The task is to find which of 12 crystals of three elements has a volume per atom of 15.171 Å³, within 0.600 Å³. The volume per atom is computed with SevenNet-l3i5 in SevenNet, one candidate at a time.

The candidates and their known mean atomic mass are listed below.

| candidate | structure | mean atomic mass (u) |
|---|---|---|
| Ta2CuO6 | Cmmm | 57.9 |
| VInC2 | P3m1 | 47.4 |
| TlAgSe | Pnma | 130.4 |
| Cu2SnO4 | spinel | 44.3 |
| Ni4PtGe | P-6m2 | 83.7 |
| SiGe3O8 | Immm | 31.2 |
| Al4Ni2W3 | C222 | 86.3 |
| InCuSe2 | P-4m2 | 84.1 |
| ZrTa3Si8 | Amm2 | 71.6 |
| Fe2WB3 | C2/m | 54.7 |
| NiPdGe2 | Pmc2_1 | 77.6 |
| KAuF4 | I4/mcm | 52.0 |

Among crystals of three elements, a higher mean atomic mass has mostly gone with a larger volume per atom in earlier results, and this guides which candidate to try next.

The calculation for Ta2CuO6, our first candidate, returns 11.735 Å³. To bring the value up toward the target, we try a higher mean atomic mass. NiPdGe2, at 77.6 u, gives 15.079 Å³. That meets the requirement, and this crystal is the one the search was after. The search took two runs.